# A wanted substitution energy among bismuth-doped crystals that contain germanium: work so far

This search covers 12 bismuth-doped crystals that contain germanium. The target is a substitution energy of 1.37 eV, with a tolerance of 0.20 eV, and I calculate the candidates singly with PET-MAD-S 1.6 in UPET 0.3.1. Earlier calculations already provide the change in volume per atom of each candidate. I list these values here.

```
candidate,crystal structure,defect,change in volume (%)
Ge3C,P3m1,"Bi-doped, cell of 32 atoms",2.835
Si3Ge3SnC,Pmm2,"Bi-doped, cell of 32 atoms",0.862
NaAlGe,P4/nmm,"Bi-doped, cell of 24 atoms",4.078
Ge2Sb2Te5,Cm,"Bi-doped, cell of 36 atoms",0.638
PdPtSiGe,P2_1/m,"Bi-doped, cell of 32 atoms",2.657
Si3Ge5,P-43m,"Bi-doped, cell of 32 atoms",2.343
ThGeSe,I4/mmm,"Bi-doped, cell of 30 atoms",1.297
Si2GeN4,Imma,"Bi-doped, cell of 28 atoms",4.997
SiGe2Pb,R3m,"Bi-doped, cell of 28 atoms",0.516
ThRu2Ge2,I4/mmm,"Bi-doped, cell of 25 atoms",2.646
Si4GeC5,P3m1,"Bi-doped, cell of 40 atoms",3.229
Ge3TeSeS,Cm,"Bi-doped, −1.5% biaxial strain in the (11-20) plane, cell of 24 atoms",1.553
```

Among bismuth-doped crystals that contain germanium, earlier results show that a larger change in volume per atom mostly goes with a higher substitution energy. I let this guide which candidate to try.

The first candidate is Bi-doped Ge3C, with a substitution energy of 2.11 eV.

Above target, so the next candidate is Bi-doped Si3Ge5, with a smaller change in volume per atom of 2.343 %. It gives 1.31 eV.

This crystal meets the target of 1.37 eV, and I stopped the search here.